Question: which of these 11 crystals that contain aluminium reaches an estimated Vickers hardness of 6.67 GPa, within 0.30 GPa? We answer it with LDA in VASP, one candidate per run.

Earlier calculations provide one more number per candidate, the formation energy. See the table.

```
candidate     structure  formation energy (eV/atom)
AlGaIn2SbAs3       Pmm2                      -0.228
AlGa2N3            P3m1                      -1.118
Al4GaAs5           Imm2                      -0.434
Al3PN2             Imm2                      -1.167
Al2In2SbAs3        Amm2                      -0.248
AlGaIn2Sb4        P-4m2                      -0.094
Al3AsP2           I-4m2                      -0.554
Al3As2P            Imm2                      -0.509
Al2GaIn3N6         P31m                      -0.714
Al5SbAs2P2        I-4m2                      -0.420
Al4GaP5            Imm2                      -0.565
```

For crystals that contain aluminium, earlier results show that a higher formation energy mostly goes with a lower estimated Vickers hardness. We use this to pick the next candidate.

For Al4GaP5, the first candidate, the estimated Vickers hardness is 7.32 GPa.

Too high. We move to a higher formation energy and choose Al3AsP2, whose formation energy is -0.554 eV/atom. The result is 6.78 GPa.

So this crystal is the one we wanted. We stop.